Among 10 crystals that contain titanium, I want one whose density is 6.65 g/cm³, within 0.20 g/cm³. I run PBEsol in VASP, one candidate after another. Known mean atomic mass for all candidates:

<table>
<tr><th>candidate</th><th>mean atomic mass (u)</th></tr>
<tr><td>Ti5In2CoN2 (I4/mmm)</td><td>55.59</td></tr>
<tr><td>Ti3FeS6 (R-3)</td><td>39.18</td></tr>
<tr><td>TiIrRu2Si4 (Pm)</td><td>69.32</td></tr>
<tr><td>MgTi2ZnO6 (R3)</td><td>28.14</td></tr>
<tr><td>LaTiCoAu (Amm2)</td><td>110.67</td></tr>
<tr><td>TiSnO3 (Amm2)</td><td>42.91</td></tr>
<tr><td>TiWO5 (I4mm)</td><td>44.53</td></tr>
<tr><td>PbTiO3 (Amm2)</td><td>60.61</td></tr>
<tr><td>TiIn2CoN4 (P-6m2)</td><td>49.06</td></tr>
<tr><td>Hf2Ti2CrN5 (I4mm)</td><td>57.47</td></tr>
</table>

For crystals that contain titanium, I know from earlier results that the density is mostly higher when the mean atomic mass is higher. I pick candidates accordingly.

Starting with TiIrRu2Si4: 8.53 g/cm³. The result is above the target, so the next pick has a lower mean atomic mass. That is TiIn2CoN4, with 49.06 u, and it gives 6.31 g/cm³. Linear estimate: the target lies near a mean atomic mass of 52.16 u. The closest remaining candidate is Ti5In2CoN2 (55.59 u), which gives 6.72 g/cm³. This is the crystal I was looking for.